The task was to find the uniaxial strain along x at which the energy above the undeformed crystal of ZnS (wurtzite) reached 2.9 meV/atom, within 0.4 meV/atom. This was answered with calculations using LDA in the unnamed plane-wave code. Runs were limited to -3, -2.4, -1.8, -1.2 and -0.6 %, and the answer was sought among these settings only.

The search began with a run at -1.2 % and a result of 1.2 meV/atom. The result was too low, and it is known that the energy rises as the crystal is deformed further. The search therefore moved to -2.4 %, which gave 4.7 meV/atom. With the target lying between the runs at -2.4 % and -1.2 %, the next setting was -1.8 %. The result was 2.6 meV/atom. This was close enough to the target, and we stopped the search at that point.

For reference, the runs described above are given below in the order in which they were performed.

```
strain (%)  energy above the undeformed crystal (meV/atom)
-1.2                                                   1.2
-2.4                                                   4.7
-1.8                                                   2.6
```